Of 15 crystals of space group P-6m2, which reaches a maximum zone-centre phonon frequency without LO shift of 136.27 cm⁻¹ (tolerance 20.00 cm⁻¹)? Each candidate is calculated in turn with MACE-MPA-0 in MACE 0.3.16. Known volume per atom per candidate, taken from previous calculations:

| candidate | volume per atom (Å³) |
|---|---|
| V6CoCu | 12.87 |
| Ba6SiTeN2 | 32.05 |
| ScHf4AlN2 | 16.53 |
| InAu6Sn | 19.42 |
| Al3Cu3Ir2 | 14.78 |
| Ga2CdSnO6 | 13.31 |
| MnZnAl9Mo | 16.02 |
| Zr2HfTaN4 | 11.63 |
| Zr3Mn3Sn2 | 19.53 |
| Sc2CoSnO6 | 12.42 |
| HfIn2CdO6 | 14.49 |
| Ni4WMo3 | 13.34 |
| TaW4C5 | 10.48 |
| La2GaInNi8 | 15.64 |
| KZn4BiO3 | 19.31 |

Among crystals of space group P-6m2, those with a larger volume per atom have mostly had a lower maximum zone-centre phonon frequency without LO shift in earlier results. The choice follows this trend.

1. Run 1: La2GaInNi8. Result 292.76 cm⁻¹.
2. Since the value is above the target, InAu6Sn follows, with its larger volume per atom of 19.42 Å³. It gives 132.07 cm⁻¹.

This crystal is the one sought. Search complete.